Task: find the strain along [001] under uniaxial stress at which the band gap of AlInSbP (Pmm2) reaches 0.32 eV, within 0.01 eV. Calculations with PBE in Elk. Structures relaxed beforehand with PBEsol. Runs are available only at -1.2, 0, +1.2 and +2.4 %.

At -1.2 %: 0.36 eV.
Result of the first run is above the target. That run already sat at the limit of the range, so the search can only move one way. +1.2 % gives 0.27 eV.
From a linear fit to the last two runs, target near -0.1 %. Closest setting 0 % gives 0.32 eV.
That meets the tolerance. No further runs needed.